The question is which of 11 point defects in crystals that contain phosphorus has a change in volume per atom of 1.891 %, within 0.080 %. I calculate the change in volume per atom for one candidate at a time with GFN1-xTB in tblite. Known values of the distance to the site's neighbours, from earlier calculations, for each candidate:

| candidate | crystal structure | defect | mean distance to neighbours (Å) |
|---|---|---|---|
| AlGa2As2P | Imm2 | Sb-doped, cell of 30 atoms | 2.627 |
| Al2GaIn3P6 | P3m1 | 16.7% Sn | 2.817 |
| AlInAsP | Pmm2 | Zn-doped, cell of 24 atoms | 2.572 |
| Ga3InAs2P2 | R3m | Se-doped, cell of 32 atoms | 2.594 |
| GaAlP2 | Cm | Zn-doped, cell of 24 atoms | 2.530 |
| GaP | R3m | Sn-doped, +1.6% biaxial strain in the (111) plane, cell of 32 atoms | 2.613 |
| Al2AsP | R3m | Mg-doped, cell of 28 atoms | 2.513 |
| Al4As3P | Amm2 | N-doped, cell of 32 atoms | 2.046 |
| Al4AsP3 | Amm2 | Cd-doped, −1.2% biaxial strain in the (001) plane, cell of 32 atoms | 2.665 |
| AlGa2InP4 | P-42m | Si-doped, cell of 32 atoms | 2.280 |
| GaInP2 | P3m1 | 16.7% Cd | 2.683 |

For point defects in crystals that contain phosphorus, earlier results show the distance to the site's neighbours and the change in volume per atom mostly rising together: a larger distance to the site's neighbours, a larger change in volume per atom. I choose the candidates with this in mind.

I start with N-doped Al4As3P. Its change in volume per atom comes out as -3.391 %.

Since the result falls short of the target, I choose GaInP2 with 16.7% Cd, with a larger distance to the site's neighbours of 2.683 Å. It yields 2.330 %.

I estimate with a straight line through the last two results that the target lies at a distance to the site's neighbours of about 2.634 Å. The nearest remaining candidate, Sb-doped AlGa2As2P (2.627 Å), gives 1.360 %.

From a straight line through the previous two points, I expect the target at a distance to the site's neighbours of roughly 2.658 Å. I calculate Cd-doped Al4AsP3 (2.665 Å), the nearest one left, and obtain 1.843 %.

The result is close enough to 1.891 %, so this crystal is my answer.